This section determines the biaxial strain in the (100) plane at which the density of LuOs2Si2 (I4/mmm) equals 11.93 g/cm³ to within 0.04 g/cm³, using PET-OMat-S calculations in UPET. Within the present scheme, calculations are possible exclusively at -3, -1.5, 0, +1.5 and +3 %.

Starting at 0 %, the calculation returns 12.30 g/cm³. The current value is too high. It is known that stretching a crystal usually lowers its density. The search therefore moves to +3 %, which yields 11.90 g/cm³. With this result inside the tolerance, the search ends.